We look for the pressure that brings the volume per atom of Cs2Ge2I3Br3 (Pmmm) to 38.2 Å³, within 0.1 Å³, using MACE-MPA-0 calculations in MACE. Only the settings 0, 0.5, 1 and 1.5 GPa are available for calculation.

We start at 0 GPa and obtain 39.9 Å³.

So far the result is too high, and physics points the way: pressure lowers the volume per atom. The search therefore tries 1 GPa and obtains 38.2 Å³.

This one is within the tolerance, and the search finishes.